# A search of crystals that contain gallium for a given electronic permittivity

Given 15 crystals that contain gallium, we look for one whose electronic permittivity equals 5.5 within 0.2, calculating candidates one by one with r2SCAN in the unnamed plane-wave code. Values of minimum direct gap for the candidates, known from earlier calculations, are given in the table.

| candidate | minimum direct gap (eV) |
|---|---|
| Ga2SiGeO7 (Cm) | 3.6 |
| Al7GaP8 (Pm) | 2.2 |
| Ga2AsP (P-4m2) | 1.6 |
| GaN (NiAs type) | 2.3 |
| AlGa2AsP2 (C222_1) | 1.8 |
| GaP (wurtzite) | 1.7 |
| Ga3AsP2 (P3m1) | 1.7 |
| NaGaS2 (I-42d) | 3.3 |
| YGa2N3 (P3m1) | 1.8 |
| YAlGa4N6 (Cm) | 2.7 |
| Al2Ga4As3P3 (P1) | 1.8 |
| YGaN2 (R-3m) | 2.4 |
| GaN (zinc blende) | 2.2 |
| Ga2BP3 (Cmc2_1) | 1.8 |
| NbGaCl6 (R-3) | 1.5 |

The choice is guided by a trend seen in earlier results for crystals that contain gallium: a larger minimum direct gap mostly comes with a lower electronic permittivity.

1. The first candidate is GaN (NiAs type). Its electronic permittivity comes out as 7.8.
2. The result exceeds the target. We therefore choose YAlGa4N6, whose minimum direct gap is larger (2.7 eV), and obtain 5.5.

Since this agrees with the target 5.5, the crystal sought has been found.